We have 12 crystals that contain scandium and want one whose effective hole mass is 0.8 mₑ, give or take 0.1 mₑ. The effective hole mass is calculated with VASP 6.6.1 at the PBE level, one crystal at a time. Earlier calculations give the band gap for every candidate, as shown here.

```
candidate          band gap (eV)
CsRbSc2Se4 (C2/m)            1.4
ScGa3In4N8 (Pm)              0.5
ScAlCl6 (R-3)                3.0
GdScO3 (P3m1)                3.2
Sc2Sn2Te5 (Cm)               0.5
KScSn2O6 (Amm2)              0.9
LuScAl2O6 (Pmma)             3.7
Y6ScInN8 (P2/m)              0.5
YSc2AlN4 (P2/m)              0.3
Sc2BN3 (P6_3mc)              2.1
ScAlGaBP4 (P1)               0.8
ScTa2GaO8 (Imm2)             2.4
```

Among crystals that contain scandium, a larger band gap has mostly gone with a larger effective hole mass in earlier results, and this helps us decide what to try next. Our first calculation is for GdScO3, and it gives 1.0 mₑ. Too high. Following the rule of thumb, we move to a smaller band gap and try ScAlCl6 (3.0 eV), which gives 0.9 mₑ. That falls within the tolerance, so the search among the crystals is complete.